**Matching a required density of states near the Fermi level within a set of crystals that contain molybdenum**

Calculations with PBE in CP2K 2026.2 are used to find, among 10 crystals that contain molybdenum, one whose density of states near the Fermi level equals 0.66 states/eV per atom within 0.02 states/eV per atom. One candidate is calculated at a time. Before the present calculations, each structure was relaxed with LDA.

The mean atomic mass, known for all candidates, is given in the table below.

| candidate | structure | mean atomic mass (u) |
|---|---|---|
| Sr2TiMoO6 | P4/mmm | 41.51 |
| WMoN2 | Pmm2 | 76.95 |
| MoSi2 | I4/mmm | 50.71 |
| WMo3N4 | Imm2 | 65.96 |
| WMo2C3 | P-6m2 | 68.63 |
| Sr2VMoO6 | P4/mmm | 41.81 |
| Sr2NbMoO6 | P4/mmm | 46.01 |
| MoSiGe | I4mm | 65.55 |
| Mo3Te | Fm-3m | 103.86 |
| WMoSi4 | C2/m | 65.36 |

For crystals that contain molybdenum, earlier results indicate that mean atomic mass and density of states near the Fermi level mostly rise together. Candidates with a higher mean atomic mass are therefore expected to have a higher density of states near the Fermi level. MoSi2 is taken first. Its density of states near the Fermi level comes out as 0.08 states/eV per atom. Since the result is below target, WMoN2 is chosen for its higher mean atomic mass of 76.95 u. It gives 0.50 states/eV per atom. Too low, so the search moves to a higher mean atomic mass. Mo3Te, with 103.86 u, gives 1.31 states/eV per atom. After three runs, the search is complete and has not found the wanted crystal. The interval from 76.95 u to 103.86 u is where its mean atomic mass is expected to lie, judging by the results so far and the search rule, yet no remaining candidate falls inside it. The value closest to the aim of 0.66 states/eV per atom was 0.50 states/eV per atom, obtained for WMoN2.